Our question is this: which biaxial strain in the (11-20) plane brings the mean nearest-neighbour distance of LaGa2 (P6/mmm) to 2.717 Å, to within 0.004 Å? To find out, we run calculations with PBEsol in VASP. For this question, the runs are limited to -3.6, -2.4, -1.2 and 0 %. Other settings cannot be computed here.

The calculation at 0 % comes first and gives 2.743 Å.

The current result is too high. We can use what we know, namely that stretching a crystal usually moves its atoms apart, to pick −2.4 % as the next setting. It gives 2.687 Å.

Following a straight line through the last two runs, the target should be at about −1.1 %. So we try −1.2 %, the nearest available setting, and get 2.715 Å.

This result is within the tolerance, and we are done after three runs.